The minimum direct gap of crystals that contain zinc: a targeted search

Among 10 crystals that contain zinc, we seek one whose minimum direct gap equals 1.25 eV within 0.10 eV. The minimum direct gap is computed with MS2 in GPAW, for a single candidate per run. The calculations used structures that had first been relaxed with r2SCAN.

Each candidate is listed below with its mean atomic mass, which is known in advance.

```
candidate,structure,mean atomic mass (u)
ZnCdC2O6,R-3,29.78
CaZnO2,P-6m2,34.36
Zn3TeSeS,P3m1,72.46
Zn2TeS,Cm,72.60
Cs2ZrZn3F12,R-3m,43.40
Zn4Se3S,P3m1,66.31
ZnCd3Se4,Pm,89.81
NaZnF3,Pnma,29.07
ScZnCuSe3,Cm,68.47
K4ZnAsP,R3m,46.81
```

Among crystals that contain zinc, a higher mean atomic mass mostly goes with a smaller minimum direct gap, as earlier results show. We use this to choose which candidate to calculate.

For Zn4Se3S, the first candidate, the minimum direct gap is 1.75 eV.

That is too high, so a crystal with a higher mean atomic mass is next: Zn3TeSeS, with a mean atomic mass of 72.46 u. It gives 0.63 eV.

A straight line through the last two results puts the target at a mean atomic mass of about 69.06 u. Of the remaining candidates, ScZnCuSe3 (68.47 u) comes nearest. It gives 1.31 eV.

That meets the target of 1.25 eV, so the search stops with this crystal.